# Finding the biaxial strain in its plane that gives Hf2Pt2Se3S5 (single layer) a chosen ionisation energy

Calculations with PBEsol, run in Quantum ESPRESSO, can tell us at which biaxial strain in its plane the ionisation energy of Hf2Pt2Se3S5 (single layer) comes to 5.763 eV, within a tolerance of 0.010 eV. It helps to keep in mind that the calculations cover just 0, +0.75, +1.5 and +3 %, and nothing beyond these settings.

The search opens at +3 %, with a result of 5.947 eV.

The first run already used a setting at one end of the available range, and its result came out too high. That leaves only settings on one side to try, so the next run uses +0.75 %. It gives 5.758 eV.

This is close enough to the target of 5.763 eV, so the search stops after two runs.

The runs also allow an interpolated estimate: exactly 5.763 eV at about +0.810 %.